The task: find among 15 crystals of three elements one whose effective electron mass is 0.555 mₑ, within 0.030 mₑ. I worked through the candidates one at a time with LDA in GPAW with local orbitals. The structures themselves come from an earlier relaxation with rev-vdW-DF2. Before choosing, it helps to look at the minimum direct gap of the candidates, which earlier calculations have already supplied. The table below gathers them.

```
candidate  structure  minimum direct gap (eV)
Ge4Se3S           Pm                      0.9
Sc2Ge2S5       P-3m1                      0.9
CdGeO2          Pnma                      2.0
Sn4TeSe3          Pm                      0.7
ZnGeO2          P4mm                      2.0
W3MoTe8        P-6m2                      0.9
Ge4TeSe3      Cmc2_1                      0.6
BiIO          P4/nmm                      1.7
Sc2Ge2Se5      P-3m1                      0.8
Ge3SnSe4          Pm                      0.7
B2PN           P-6m2                      0.5
MoTeSe        P6_3mc                      1.2
CoIrCl6           C2                      0.8
Ge8Se7S           Pm                      0.9
Sc2Ge2Te5      P-3m1                      0.8
```

Earlier results offer a useful hint for crystals of three elements. Those with a larger minimum direct gap mostly also have a larger effective electron mass, so I chose with that in mind.

First up is Ge3SnSe4, with an effective electron mass of 0.215 mₑ.

Since the value is too low, I chose Ge4Se3S, with a minimum direct gap of 0.9 eV, which is larger. The result is 0.231 mₑ.

The value is too low, so the next candidate has a larger minimum direct gap: MoTeSe, at 1.2 eV, giving 0.529 mₑ.

That meets the target of 0.555 mₑ, so this crystal is the one.